This search looks for the biaxial strain in the (100) plane that gives In2Cd3SiO8 (Cm) a density of 6.390 g/cm³, within 0.007 g/cm³. All runs use MACE-MPA-0 in MACE. Calculations can be done for -2, -1, 0, +1 and +2 % and for no other settings.

First setting 0 %. The value comes out as 6.306 g/cm³.
The result is too low. From physics, stretching a crystal usually lowers its density. That points to −2 % as the next setting. −2 % gives 6.407 g/cm³.
The results at −2 % and 0 % lie on either side of the target. −1 % sits between them and gives 6.389 g/cm³.
This is within the tolerance. The search ends here.